Search for the biaxial strain in the (0001) plane that brings the mean nearest-neighbour distance of Ti3CN2 (P-3m1) to 2.0942 Å, within 0.0008 Å, using GFN1-xTB calculations in tblite 0.8.0. Calculations are limited to the settings 0, +0.5, +1 and +1.5 %.

Starting at 0 % gives 2.0880 Å. As the value is too low and stretching a crystal usually moves its atoms apart, the search moves to +1 %. This gives 2.0960 Å. Since 0 % and +1 % bracket the target, tried +0.5 %, which lies between them. It gives 2.0919 Å. No setting meets the tolerance. +0.5 % and +1 % are neighbours and the target of 2.0942 Å lies between their results, but neither is close enough. Closest is +1 %, at 2.0960 Å. A straight line between the two reaches the target at about +0.78 %.